## Adjusting biaxial strain in the (100) plane to reach a set volume per atom for AlInCu2O4 (P2/m)

This section looks for the biaxial strain in the (100) plane at which the volume per atom of AlInCu2O4 (P2/m) is 11.855 Å³, within 0.010 Å³. All runs use PBEsol in VASP 6.6.1. The accessible settings are limited to -1, -0.5, 0, +0.5 and +1 %, and no intermediate values can be run.

A first run at +0.5 % yields 11.804 Å³.
At this stage the value is too low. Given that stretching a crystal usually gives it more volume, +1 % is the setting to try next, and it gives 11.859 Å³.
This is within the tolerance of the target, and the search ends.